Task: set the biaxial strain in the (001) plane so that the volume per atom of Ge2SiN4 (Cc) is 10.607 Å³, within 0.020 Å³. Method: PET-OMAD-S. Program: UPET 0.3.1. The available settings are -1.5, -0.75, 0, +0.75 and +1.5 %. No other setting can be run.

Start at 0 %. The run gives 10.714 Å³. The value so far is too high. Since stretching a crystal usually gives it more volume, the next setting is -0.75 %. It gives 10.603 Å³. This lies within the tolerance. The search is complete after two runs.